**A search through crystals that contain sodium for a specific effective hole mass**

Out of 16 crystals that contain sodium, the goal is one with an effective hole mass of 1.46 mₑ, within 0.05 mₑ. Candidates are calculated one after another with WC in SIESTA. Earlier calculations give the following minimum direct gaps for the candidates:

| candidate | structure | minimum direct gap (eV) |
|---|---|---|
| NaLaHf2O6 | I-42m | 4.0 |
| Na2YTe2F | Cmmm | 1.2 |
| Na3Sb | P6_3/mmc | 0.5 |
| NaLaSe2 | R-3m | 2.6 |
| Na3I2Br | P-3m1 | 3.5 |
| Na2Mg2CS | P4mm | 0.8 |
| NaCu3O2 | R-3m | 1.2 |
| NaLiS2 | P3m1 | 1.1 |
| NaLiS2 | P6_3/mmc | 0.8 |
| NaSbSeO | R3m | 1.8 |
| NaLuTi2O6 | Amm2 | 2.8 |
| Na4HgAs2 | R-3m | 0.7 |
| Na2Te | antifluorite | 2.1 |
| KNa2Cl3 | Immm | 5.0 |
| NaReO4 | I4_1/a | 3.5 |
| NaSc2AgO4 | C2/m | 2.9 |

For crystals that contain sodium, previous results suggest that the minimum direct gap and the effective hole mass tend to rise together. So a candidate with a larger minimum direct gap is likely to have a larger effective hole mass as well.

Starting with NaSbSeO, the result is 1.15 mₑ.

Too low. A larger minimum direct gap should help, so NaLaSe2 is next, with a minimum direct gap of 2.6 eV, and it gives 1.15 mₑ.

To bring the value up, the next candidate needs a larger minimum direct gap. That is NaReO4, with 3.5 eV, which gives 2.96 mₑ.

The linear estimate through the last two runs is a minimum direct gap near 2.8 eV. The best match left is NaLuTi2O6, with 2.8 eV, giving 1.44 mₑ.

So this crystal is the one, found after four runs.